We want to find the pressure at which ZnSiAs2 (I-42d) attains a lattice parameter c of 10.8528 Å, to within 0.0040 Å. This is done with a series of calculations using r2SCAN in the unnamed code. The calculations, however, can only be carried out at 0, 0.5, 1, 1.5 and 2 GPa, and at no other settings.

At 0 GPa, the initial run gives a value of 10.9278 Å. The result up to this point is too high. It is known that pressure usually shortens the lattice parameters, so the setting has to be shifted accordingly, and with 0.5 GPa the calculation gives 10.9050 Å. The linear estimate based on the two most recent runs is about 1.64 GPa. Since 1.5 GPa is the nearest setting available, we calculate there and find 10.8605 Å. Since the value moved toward the target but fell short, we go on to 2 GPa and obtain 10.8392 Å. In the end, no setting qualifies. The target of 10.8528 Å falls between the results for the adjacent settings 1.5 GPa and 2 GPa, and both lie outside the tolerance. The closest result belongs to 1.5 GPa, namely 10.8605 Å, and linear interpolation between the two indicates that the target would be met at about 1.68 GPa.